This section determines the biaxial strain in the (0001) plane for which Ga5As4P (R3m) has a strain normal to the plane of -0.330 %, with a tolerance of 0.060 %. The calculations were done with SevenNet at the SevenNet-l3i5 level. Only the settings -1, -0.5, +0.5 and +1 % can be run.

A first calculation at -1 % yields 0.610 %.

Given that the present value is too high and that a crystal that is stretched in a plane usually gets thinner across it, the appropriate next setting is +0.5 %. It gives -0.301 %.

This is within the tolerance, and the search ends.